Aim: find which of 10 crystals that contain hafnium reaches a density of 5.564 g/cm³, give or take 0.060 g/cm³. Method PBE+D3(BJ), program VASP 6.6.1, one crystal at a time. The candidates with their known mean atomic mass:

| candidate | structure | mean atomic mass (u) |
|---|---|---|
| Zr2Hf3Se10 | P-3m1 | 100.51 |
| HfGeSeS3 | P3m1 | 71.05 |
| HfSeS | Pm | 96.51 |
| Hf2Ti2Br3N4Cl | Pm | 65.33 |
| HfMoS4 | Pm | 67.11 |
| ZrHf3Se2S6 | Cm | 81.42 |
| HfTi2SeS5 | P3m1 | 57.05 |
| HfNbMoS6 | P3m1 | 62.19 |
| Hf2CO2 | I4/mmm | 80.20 |
| ZrHfSeS3 | Pm | 74.14 |

For crystals that contain hafnium, earlier results suggest that the density is mostly higher where the mean atomic mass is higher. I pick candidates on that basis.

1. I start with Hf2Ti2Br3N4Cl: 5.663 g/cm³.
2. Too high, so next a crystal with a lower mean atomic mass: HfNbMoS6, at 62.19 u. It gives 5.512 g/cm³.

It matches 5.564 g/cm³ within the tolerance, so this is the crystal I wanted.